Using the volume per atom to bring the pressure of BAs (zinc blende) to a chosen value

We wanted to find the volume per atom at which BAs (zinc blende) had a pressure of -18.3 GPa, give or take 1.0 GPa. For that we ran PBE0 in the unnamed plane-wave code. Only the settings 13.081, 13.684, 13.9, 14.444 and 16.072 Å³ are admissible for the calculations.

To begin with we ran at 13.9 Å³, and the result was -3.4 GPa. Since a smaller volume means a higher pressure, and our value was too high, we went to 16.072 Å³ next. It came out at -17.6 GPa. That landed within the tolerance, which ended the search.